The question is which of 10 crystals of space group P1 has a volume per atom of 24.994 Å³, to within 0.600 Å³. Candidates are calculated one after the other with r2SCAN in the unnamed code. The mean atomic mass of each candidate needs no new calculation. It is given in the table below.

```
candidate       mean atomic mass (u)
Al8Ag3Au4Pt                     95.2
Ti5V3O16                        27.0
GaAg2BSeS3                      58.9
AlGa2In3As6                     80.0
Zr3WO8                          48.8
TiSiGeSnO8                      32.9
InAgTeSe                       107.3
ZnCu2GeTeSe3                    78.7
GaIn5As2P4                      76.5
MgZnCd6Hg2Se10                  97.8
```

The choice among candidates rests on a trend seen earlier for crystals of space group P1. There, a larger volume per atom mostly accompanies a higher mean atomic mass.

MgZnCd6Hg2Se10 is calculated first. The result is 28.035 Å³.

The target lies below this value. The next crystal should have a lower mean atomic mass, and AlGa2In3As6, at 80.0 u, is chosen. Its result is 25.483 Å³.

It meets the target of 24.994 Å³ within the tolerance. The search ends after two runs.